Among 12 crystals of four elements, I looked for one with an elastic constant C44 of 51 GPa (within 4 GPa), calculating the candidates one after another with MACE-MPA-0+D3(BJ) in MACE.

The table below lists the mean nearest-neighbour distance for each candidate, taken from earlier calculations.

| candidate | mean nearest-neighbour distance (Å) |
|---|---|
| BaTi2PbO6 (Fm-3m) | 2.15 |
| Ba2SiGeN4 (I-4) | 2.03 |
| Mg4HfSiO8 (F-43m) | 1.88 |
| RbKSn2O3 (R-3m) | 2.36 |
| Lu2GaInO6 (P-3m1) | 2.14 |
| AlGaSeS (P3m1) | 2.39 |
| Li2TaNbO6 (R-3) | 1.98 |
| Ga3B2SbAs4 (R3m) | 2.26 |
| ScBiSeO2 (I4mm) | 2.36 |
| Ga4CdSb4S (R3m) | 2.58 |
| Al4GaSb4P (R3m) | 2.56 |
| MgZnCdO3 (P3m1) | 2.01 |

For crystals of four elements, earlier results show that the elastic constant C44 is mostly lower where the mean nearest-neighbour distance is larger, so the search follows that trend.

The search begins with ScBiSeO2, for which the elastic constant C44 is 1 GPa. The value falls short, so the next choice is Ba2SiGeN4, whose mean nearest-neighbour distance of 2.03 Å is smaller. Its result is 51 GPa. This is the crystal we were looking for, so the search stops here.